Selecting from crystals that contain selenium by maximum zone-centre phonon frequency without LO shift

Problem: which of the 13 crystals that contain selenium has a maximum zone-centre phonon frequency without LO shift of 356 cm⁻¹, to within 7 cm⁻¹? The maximum zone-centre phonon frequency without LO shift is calculated with vdW-DF-cx in SIESTA, one candidate at a time.

The mean atomic mass, already known for each candidate, is listed below.

```
candidate          structure  mean atomic mass (u)
ZrSe2               fluorite                    83
PtSe2              CdI2 type                   118
As2Se3                  C2/m                    77
ZnCdSeS                 P3m1                    72
Sb2Se3                  R-3m                    96
CuBSe2                 I-42d                    58
InSe                    C2/m                    97
CsNbSe3     cubic perovskite                    93
NaNbSe2             P6_3/mmc                    68
RbSr3AsSe2            P4/mmm                    83
ZnSe                wurtzite                    72
MgZn4Se2S3               R3m                    54
MgCd2SeS2               P3m1                    65
```

Earlier results for crystals that contain selenium show that those with a higher mean atomic mass mostly have a lower maximum zone-centre phonon frequency without LO shift. This guides the choice.

Candidate 1 is CuBSe2, with a maximum zone-centre phonon frequency without LO shift of 585 cm⁻¹. Above target, so the next candidate has a higher mean atomic mass. This is CsNbSe3, at 93 u, giving 192 cm⁻¹. A straight line through the last two results puts the target at a mean atomic mass of about 78 u. Of those left, As2Se3 is nearest (77 u) and gives 241 cm⁻¹. Since the value falls short of the target, we choose a lower mean atomic mass: MgCd2SeS2 (65 u), which gives 353 cm⁻¹. That is close enough to the target, so this crystal is the answer.